Search for a target net spin moment per atom among crystals that contain antimony

A crystal with a net spin moment per atom of 0.34 μB within 0.05 μB is sought among 10 crystals that contain antimony. The calculations, performed one candidate at a time, employ PBEsol in Quantum ESPRESSO. Earlier calculations provide the density of states near the Fermi level for every candidate, as summarised in the following table.

| candidate | DOS within 0.2 eV of the Fermi level (states/eV per atom) |
|---|---|
| BaMn2Sb2 (I4/mmm) | 0.86 |
| Mn2NiCuSb2 (R3m) | 0.38 |
| Mn2NiAgSb2 (R3m) | 0.31 |
| Mn2NiAuSb2 (R3m) | 0.27 |
| Mn2CdNiSb2 (R3m) | 0.53 |
| TiCrCo2Sb2 (R3m) | 0.55 |
| BaCrSb2 (I4/mmm) | 0.73 |
| FeNi2Sb (Heusler) | 1.12 |
| CrNiSb (P-62m) | 0.45 |
| ZrCrSb2 (P-3m1) | 0.61 |

Within crystals that contain antimony, a higher density of states near the Fermi level has mostly been found together with a smaller net spin moment per atom in previous results, and this observation informs which candidate is examined next.

Calculation of the net spin moment per atom of BaCrSb2, the first candidate, gives 0.00 μB. The result being too low, the search proceeds to TiCrCo2Sb2, whose density of states near the Fermi level of 0.55 states/eV per atom is lower. It returns 0.33 μB. Its result meets the target of 0.34 μB, so this is the crystal that was looked for.